The target is a maximum zone-centre phonon frequency without LO shift of 225 cm⁻¹, within 20 cm⁻¹, among 16 crystals of space group P-6m2. The maximum zone-centre phonon frequency without LO shift is obtained for one candidate at a time from PET-OMat-S calculations in UPET 0.3.1. For all candidates, the mean atomic mass is available beforehand. The values are as follows.

```
candidate,mean atomic mass (u)
BaScSiH,52.84
Hf4AlGeC2,104.70
NbWB4,53.33
Cu2TeSe,83.42
Li2Y2MgSn,55.78
InCu3AgBi,103.72
Co3Ni2Cu3,60.60
TaNb2P3,76.61
ZnCo6P4,49.35
SrCdGe,90.89
TaSbS2,91.71
Nd2GaAu2Bi,160.19
Co5Ru3,74.73
In2Ni3Cu,78.21
Ti4AlCoN2,38.17
ZrHfAl3C4,44.30
```

Earlier results for crystals of space group P-6m2 show that those with a higher mean atomic mass mostly have a lower maximum zone-centre phonon frequency without LO shift. This guides the choice of candidates.

The first crystal calculated is Co5Ru3, with the result 265 cm⁻¹. This is too high, so a crystal with a higher mean atomic mass is taken next: In2Ni3Cu, whose mean atomic mass is 78.21 u. It gives 234 cm⁻¹. Having reached the target after two runs, the search ends with this crystal.